There are 12 crystals of space group R3 to choose from, and the aim is an elastic constant C12 of 185.5 GPa, within 3.0 GPa. Each candidate's elastic constant C12 is computed separately at the PBE level in VASP.

Earlier calculations give the volume per atom of each candidate, as listed in the table below.

| candidate | volume per atom (Å³) |
|---|---|
| TaWMoN3 | 10.508 |
| LaY2ScO6 | 14.473 |
| LiNbTeO6 | 11.750 |
| LaYAlGaO6 | 11.366 |
| LaGa2BiO6 | 12.351 |
| Li2SnTeO6 | 10.760 |
| TaNbAg2O6 | 12.519 |
| GaIn3S6 | 21.821 |
| MgCdSn2O6 | 12.582 |
| Mg2TiGeO6 | 10.300 |
| Si3Ge3N8 | 10.651 |
| MgZnSn2O6 | 11.803 |

Among crystals of space group R3, a larger volume per atom has generally gone together with a lower elastic constant C12 in earlier results. The search makes use of this.

For LaY2ScO6, the first crystal calculated, the elastic constant C12 is 124.3 GPa.

To raise the result, a candidate with a smaller volume per atom is needed, and TaWMoN3 (10.508 Å³) is calculated next, giving 184.3 GPa.

This is the crystal that was sought, and the search ends after two runs.